### Which pressure gives Ge5C7 (Cm) the density we want

The question here is at which pressure the density of Ge5C7 (Cm) reaches 5.351 g/cm³, within 0.020 g/cm³. We answer it with PBEsol calculations in the unnamed plane-wave code. Only a fixed set of settings is available for runs, namely 0, 2, 4 and 6 GPa.

Starting at 0 GPa, we get 5.057 g/cm³.

Running 4 GPa next gives 5.271 g/cm³. The choice of side comes from the fact that pressure raises the density, and the value before it was too low.

From a straight line through the last two points, the target should be at roughly 5.5 GPa. At 6 GPa, the nearest setting, we get 5.360 g/cm³.

With that, the result is inside the tolerance and no further runs are needed.